### Target mean nearest-neighbour distance within crystals of space group R3m

Looking for a mean nearest-neighbour distance of 2.622 Å within 0.030 Å among 10 crystals of space group R3m, calculating one candidate at a time with PBE in VASP. Known mean atomic mass values for the candidates:

| candidate | mean atomic mass (u) |
|---|---|
| TiW2Si2C5 | 53 |
| NiAgAsI | 92 |
| Cd3Hg2Te5 | 138 |
| Ge3Sn | 84 |
| NbVCO | 43 |
| AgPtIr3 | 176 |
| MgAlInO4 | 33 |
| Ga2In2Bi3As | 134 |
| AlIn4As5 | 86 |
| KBS2 | 29 |

In earlier results for crystals of space group R3m, those with a higher mean atomic mass mostly showed a larger mean nearest-neighbour distance. So we lean on the mean atomic mass when choosing.

Starting with TiW2Si2C5: 1.952 Å. Below target. Next is Ga2In2Bi3As, with a higher mean atomic mass (134 u). Result: 2.759 Å. Too high, so we chose NiAgAsI, with a lower mean atomic mass of 92 u. It gives 2.596 Å. So this crystal is the one the search was after. Done after three runs.